For TiSi (Pnma), the thickness of a film with (010) faces was sought at which the work function equals 3.94 eV to within 0.01 eV, using the unnamed plane-wave code with PBE. The runs are restricted to the settings 3.6, 5.5, 7.3 and 9.1 Å.

The search was started at 9.1 Å, where a value of 3.91 eV was obtained.

A value that was too low was obtained with the first run, which used an extreme setting. Settings on one side only are left to be tried. 7.3 Å was run next and yielded 3.94 eV. The target of 3.94 eV is thereby met within the tolerance, and the search was stopped.